## Target maximum atomic spin moment of NbMnP (Pnma): search over strain along [100] under uniaxial stress

Sought: the strain along [100] under uniaxial stress at which NbMnP (Pnma) has a maximum atomic spin moment of 0.876 μB, within 0.005 μB. Calculated with PBEsol in GPAW. The available settings are limited to -1, -0.5, 0, +0.5 and +1 %.

Starting at -1 % gives 0.852 μB.

Run one, at the limit of the range, gave too low a value, which leaves the settings on one side. Of these, -0.5 % is next and yields 0.878 μB. The result is within the tolerance, and the search stops.